**Finding the strain along [0001] under uniaxial stress that gives SiO2 (P6_222) the wanted band gap**

The aim here is to find the strain along [0001] under uniaxial stress at which SiO2 (P6_222) has a band gap of 5.461 eV, within 0.004 eV. The calculations use LDA in ABINIT 10.8.3. All geometries were relaxed with r2SCAN first, and the values here were calculated on those. Keep in mind that results exist only at 0, +1, +2 and +3 %.

At +3 %, the first result is 5.396 eV.

At the end of the range, the first run gave a value that is too low. That leaves settings on one side only. Next is +2 %, which gives 5.431 eV.

A straight line through the last two runs reaches the target at about +1.1 %. The nearest available setting is +1 %, which gives 5.460 eV.

That counts as a match for the target, and the search ends here after three runs.